At which pressure does the change in volume per atom of NbRu (P4/mmm) reach -5.767 %, within 0.300 %? I ran PET-OMat-S calculations in UPET to find out. The runs are limited to the following settings: 5, 10, 15 and 20 GPa.

At 20 GPa the result is -7.273 %. First run: an extreme setting, and the value is too low. There is nothing further out in that direction, so the search moves the other way. 15 GPa gives -5.715 %. That is within the tolerance, so the search stops here. If one wanted exactly -5.767 %, interpolation points to about 15.17 GPa.